Which of 11 films that contain lead has an electron affinity of 3.845 eV, within 0.070 eV? We compute the electron affinity one candidate at a time with HSE06 in VASP. Structures were relaxed beforehand with PBEsol. Earlier calculations give the band gap of each candidate:

| candidate | crystal structure | film | band gap (eV) |
|---|---|---|---|
| SnPb4TeSe4(11-20) | R3m | 6.5 Å | 0.80 |
| SnPb2Te2Se(10-10) | P-3m1 | 7.7 Å | 1.00 |
| SnPb4Se5(010) | R-3m | 4.3 Å | 1.91 |
| PbCl2(110) | fluorite | 9.8 Å | 4.50 |
| Ge2Pb3Te5(11-20) | – | 11 Å, Ge at the surface | 0.37 |
| Sn2Pb3Te3Se2(010) | Imm2 | 6.3 Å | 1.08 |
| Ba2PbSe3(001) | – | 9 Å, Ba at the surface | 1.84 |
| Pb3TeSeS(100) | I4mm | 6.5 Å | 0.90 |
| Sr2PbSe3(001) | – | 9 Å, Sr at the surface | 1.81 |
| SrPbF4(001) | – | 8 Å, Sr at the surface | 5.90 |
| Pb2TeS(11-20) | R-3m | 8.7 Å | 1.65 |

For films that contain lead, earlier results mostly pair a larger band gap with a smaller electron affinity, and this guides the search.

First up is SnPb4Se5(010): 3.120 eV. Too low. Next is Ge2Pb3Te5(11-20), with the smaller band gap of 0.37 eV, giving 4.426 eV. By a straight line through the last two results, the target lies at a band gap of about 1.06 eV. The closest remaining crystal, Sn2Pb3Te3Se2(010) (1.08 eV), gives 3.087 eV. From a straight line through the last two points, the band gap should be near 0.68 eV. We choose SnPb4TeSe4(11-20), with 0.80 eV, and obtain 3.855 eV. The result is within tolerance, so this is the crystal sought, and the search ends after four runs.